We seek the thickness of a film with (10-10) faces for which the band gap of GaAs (wurtzite) equals 1.77 eV within 0.05 eV. The calculations are done with LDA using GPAW. Only the settings 3.4, 6.9, 10.3 and 13.7 Å were available for the runs.

The starting point is 13.7 Å. It gives 0.83 eV. Since the first setting lies at one end of the range, a result that is too low leaves only one side open. The search moves to 6.9 Å. This run gives 1.05 eV.

The target has not yet been reached in this direction. We go on to 3.4 Å. The result is 1.74 eV. This value meets the target of 1.77 eV within the tolerance. The search is complete.